Using PBE in SIESTA, runs on TiSiO4 (C2) are made at several values of biaxial strain in the (001) plane until the minimum direct gap comes to 4.03 eV, within 0.01 eV. The geometries were not relaxed in these calculations but taken from an earlier relaxation with PBEsol. Only the settings -1, 0, +1 and +2 % were available for the calculations.

Starting at +1 %, the calculation yielded 3.86 eV. The value falls short of the target, and one run alone does not indicate the direction. A second run at −1 % gave 4.03 eV. This result falls within the accepted tolerance around the target of 4.03 eV. No further setting was tested.